Which of 13 crystals that contain nitrogen has a minimum direct gap of 0.8 eV, within 0.1 eV? We calculate the minimum direct gap for one candidate at a time with AM05 in SIESTA. The crystal structures come from a prior relaxation with PBE. We already know the mean atomic mass of each candidate. The values follow.

```
candidate,structure,mean atomic mass (u)
Sc3AlIn2N6,P3m1,40
Y3Al2BN6,P3m1,35
AlGa2In2N5,C222_1,47
Sc6InN7,Immm,34
Sc3AlGa2N6,P3m1,32
AlGaBN3,P3m1,25
AlGaInN3,P3m1,42
Sr2NF,R-3m,52
ScAlInN3,P3m1,38
YAl2InN4,Pmm2,39
ScInN2,P4/nmm,47
Si5PbN8,Pm,33
GaAl3N4,Cm,26
```

The choice follows a trend in earlier results for crystals that contain nitrogen: where the mean atomic mass is higher, the minimum direct gap is mostly smaller.

1. The search begins with Sc3AlIn2N6. Its minimum direct gap comes out at 1.6 eV.
2. Since the value is too high, the next choice is AlGa2In2N5, with a higher mean atomic mass of 47 u. The calculation returns 0.8 eV.

That identifies the crystal in question, which ends the search after two runs.